# Tuning the volume per atom of Al2In2Sb3As (Imm2) through the pressure

The pressure is varied until the volume per atom of Al2In2Sb3As (Imm2) lies within 0.07 Å³ of 24.65 Å³. The volume per atom is obtained with PET-OMat-S in UPET. Only the settings 0, 0.5, 1 and 2 GPa are available for calculation.

Run 1 is at 0.5 GPa and gives 25.76 Å³. The search has so far given a value that is too high. We used the fact that pressure lowers the volume per atom to choose the next setting. That setting is 1 GPa. The result is 25.52 Å³. A larger step in the same direction is needed. The run at 2 GPa gives 24.64 Å³. At 2 GPa, the result of 24.64 Å³ meets the target. This required three runs. Interpolating between the runs, the exact target of 24.65 Å³ lies at about 1.989 GPa.